## Sr2ZrTiO6 (P4/mmm): setting band gap by pressure

Target for Sr2ZrTiO6 (P4/mmm): band gap of 1.909 eV, tolerance 0.004 eV. The setting varied is pressure. Calculations use PBEsol in ABINIT. Only 0, 1.5, 3 and 6 GPa are open for calculation.

The first calculation, at 0 GPa, returns 1.823 eV. Starting at an end of the range gave a value that was too low. That leaves settings on one side only. The next run uses 1.5 GPa and gives 1.845 eV. The last two runs put the target at about 5.9 GPa on a straight line. The closest setting, 6 GPa, gives 1.909 eV. That meets the target of 1.909 eV within tolerance. Search closed after three runs.